At which pressure does the density of ZnSiN2 (P3m1) reach 4.94 g/cm³, within 0.01 g/cm³? Calculations with PET-OMAD-S in UPET 0.3.1 answer this. We can run the calculation at 0, 1.5, 3, 4.5 and 6 GPa only.

Start at 0 GPa. The result is 4.82 g/cm³.

At this point the value is too low. The next setting follows from a known fact: pressure raises the density. So we take 3 GPa. This gives 4.90 g/cm³.

A linear estimate from the last two runs gives about 4.5 GPa. The closest setting we can use is 4.5 GPa. The result is 4.94 g/cm³.

This is within the tolerance of the target value. We stop here after three runs.